# Searching among crystals that contain iodine for a target band gap

The target is a band gap of 1.42 eV, within 0.10 eV, among 9 crystals that contain iodine. Calculations with BLYP+D3 in SIESTA were done for one candidate at a time. Earlier calculations give the mean nearest-neighbour distance for every candidate, as shown in the following table.

| candidate | mean nearest-neighbour distance (Å) |
|---|---|
| CsRbMg2I3Br3 (P-6m2) | 3.06 |
| Sr2I3Br (P3m1) | 3.25 |
| K2Au2I3Cl3 (Fmm2) | 2.80 |
| Cs2Au2I3Cl3 (Fmm2) | 2.86 |
| Cs3Sn2PbI9 (P-3m1) | 3.39 |
| Cs3SnPb2I9 (P-3m1) | 3.41 |
| Rb2Au2I3Cl3 (Fmm2) | 2.83 |
| CsSnI3 (cubic perovskite) | 3.39 |
| CsPbI3 (cubic perovskite) | 3.43 |

Among crystals that contain iodine, previous results show that the band gap is mostly larger where the mean nearest-neighbour distance is larger, so the choice was guided by the mean nearest-neighbour distance.

For the first candidate, Cs3Sn2PbI9, the band gap is 0.80 eV.

Since the result is too low, I moved to CsPbI3, whose mean nearest-neighbour distance is larger at 3.43 Å, and this gives 1.41 eV.

As this falls within the tolerance, this crystal is the one sought, and no further crystals were examined.